The task is to find, among 11 crystals of space group C2/m that contain oxygen, a crystal with a band gap of 2.18 eV within 0.10 eV. We calculate one candidate after another with LDA, using VASP 6.6.1.

Each candidate's formation energy is known from earlier calculations. The values are as follows.

\begin{tabular}{lr}
\hline
candidate & formation energy (eV/atom) \\
\hline
ZnSnO3 & -1.88 \\
Ba4HfSnO8 & -3.14 \\
SiGe2SnO8 & -2.30 \\
Ba4TiSnO8 & -3.05 \\
Ba4ZrSnO8 & -3.10 \\
GaCo2CuO4 & -1.23 \\
Zn3CuO4 & -1.35 \\
Cr3SnO8 & -2.13 \\
Ir3RuO8 & -1.27 \\
Ba2YTaO6 & -3.60 \\
Li2TaVO6 & -2.76 \\
\hline
\end{tabular}

Earlier results show a trend for crystals of space group C2/m that contain oxygen. When their formation energy is higher, their band gap is mostly smaller, so I let this guide the choice.

For the first candidate, GaCo2CuO4, we obtain 0.00 eV.

With the result below the target, we turn to a lower formation energy. The candidate SiGe2SnO8 has a formation energy of -2.30 eV/atom and gives 2.20 eV.

The search stops here, after two runs, because this crystal meets the target closely enough.